Selecting from crystals of space group R32 that contain sulfur by maximum zone-centre phonon frequency without LO shift

Which of 11 crystals of space group R32 that contain sulfur reaches a maximum zone-centre phonon frequency without LO shift of 781.0 cm⁻¹, within 20.0 cm⁻¹? Each candidate is calculated in turn with MACE-MPA-0 in MACE 0.3.16. The following table gives, for each candidate, the volume per atom obtained in earlier calculations.

```
candidate,volume per atom (Å³)
GaInS3,20.689
SrGeS3,24.152
Sc2PbB2S7,29.456
SrAl2B2S7,26.882
RbLiNb2S6,21.957
CsLiNb2S6,22.445
KLiNb2S6,21.561
NaLiNb2S6,20.813
AlGaS3,18.223
Ni3S2,13.419
AlInS3,20.037
```

Since earlier results for crystals of space group R32 that contain sulfur mostly pair a larger volume per atom with a higher maximum zone-centre phonon frequency without LO shift, the search is steered accordingly.

The first candidate is Ni3S2, with a maximum zone-centre phonon frequency without LO shift of 274.9 cm⁻¹. This result is too low, so a crystal with a larger volume per atom is taken next: SrAl2B2S7, with a volume per atom of 26.882 Å³. It gives 786.1 cm⁻¹. This crystal is therefore the one sought, found after two runs.